I looked for the biaxial strain in the (001) plane at which the volume per atom of Si3Ge (Cm) hits 19.7 Å³ (tolerance 0.1 Å³), using PET-OMAD-S in UPET 0.3.1. Runs are only available at -3, -2, -1 and 0 %.

I started at 0 % and got 20.6 Å³. Since stretching a crystal usually gives it more volume and the value so far is too high, -1 % is the next setting to try. It gives 20.3 Å³. Drawing a straight line through the last two results gives about -3.0 %. At -3 %, the closest setting, the result is 19.7 Å³. That is within the tolerance, so the search stops here.